To identify which of 11 crystals of space group Cmmm reaches a shear modulus of 129.9 GPa, within 3.0 GPa, the candidates are calculated in turn with PBE in VASP.

For each candidate, the volume per atom from earlier calculations is shown in the table.

```
candidate,volume per atom (Å³)
ZnAg3,17.12
Ti2AlGa,15.96
Ir2RuWO8,11.14
HfSiO4,10.35
TiSiO4,9.36
Nb4CN3,10.95
ZrSiO4,10.55
YAl3N4,10.13
CrW,14.09
TaVO4,11.29
Ni3Pd,12.15
```

Among crystals of space group Cmmm, a lower shear modulus is mostly seen where the volume per atom is larger, according to earlier results. This guides the selection.

ZnAg3 is calculated first and yields 27.1 GPa. This is too low, so a crystal with a smaller volume per atom is taken next: HfSiO4, with 10.35 Å³. It gives 131.6 GPa. The target value of 129.9 GPa is reached with this crystal, after two runs in total.